HSE06@PBE calculations in GPAW 26.7.0 locate the number of layers that gives BN (Fmm2) an ionisation energy of 6.635 eV, within 0.007 eV. These calculations use structures previously relaxed with rev-vdW-DF2. We can run calculations only at 1, 2, 3 and 4 layers.

The search begins at 2 layers, which gives 6.558 eV. Too low. Since one point does not fix the direction, a second run at 1 layer follows and yields 6.636 eV. That result meets the tolerance, and the search ends after two runs.